The question is at which shear strain between [100] and [010] the band gap of Ta2O5 (Cmmm) comes to 2.218 eV, within 0.001 eV. The runs use rev-vdW-DF2 in CP2K 2026.2. Calculations can be done at 0, +1.8, +3.6 and +5.4 % and at no other setting.

The first run, at 0 %, gives 2.199 eV. Run 1 was at an end of the available range. The value was too low. The search continues on the one remaining side. Setting +3.6 % gives 2.221 eV. The target falls between the runs at 0 % and +3.6 %. The run at +1.8 % lies between them. It gives 2.218 eV. This lies within the tolerance. The search is complete after three runs.